We have 12 crystals that contain aluminium and want one whose band gap is 0.5 eV, give or take 0.1 eV. The band gap is calculated with SIESTA 5.4.2 at the PBEsol level, one crystal at a time. Before these calculations, the crystal structures were relaxed with a different method, r2SCAN. The mean atomic mass is already known for all the candidates. It is listed below.

\begin{tabular}{lrr}
\hline
candidate & structure & mean atomic mass (u) \\
\hline
SrAl2SnO6 & R32 & 36 \\
Al5As3P2 & Imm2 & 42 \\
Al4Sb3As & R3m & 69 \\
AlCoCuW & P4mm & 83 \\
Al2CoNi & P4/mmm & 43 \\
AlIn3PN3 & P3m1 & 56 \\
Hf3Al3C5 & P6\_3/mmc & 61 \\
LuYAl2O6 & R3 & 41 \\
Al4AsP3 & Cm & 34 \\
ScTa2AlO8 & P1 & 47 \\
AlCd2AgTe4 & Amm2 & 109 \\
AlFe6SnC2 & P4/mmm & 50 \\
\hline
\end{tabular}

In earlier results for crystals that contain aluminium, the mean atomic mass and the band gap mostly move in opposite directions, with a higher mean atomic mass going with a smaller band gap. This tells us which candidate to pick.

We begin with Al4AsP3, which gives a band gap of 1.3 eV.

Too high. Following the rule of thumb, we move to a higher mean atomic mass and try ScTa2AlO8 (47 u), which gives 3.1 eV.

With ScTa2AlO8, we have moved away from the target despite the rule of thumb. The mean atomic mass alone does not decide the result, and we carry on searching. Since the value is too high, we look for a higher mean atomic mass. AlCoCuW has 83 u, and its result is 0.0 eV.

A linear estimate from the last two results suggests a mean atomic mass of about 77 u. Among those left, Al4Sb3As is nearest at 69 u. Its result is 0.5 eV.

This is within the tolerance, so this crystal is the one we were looking for.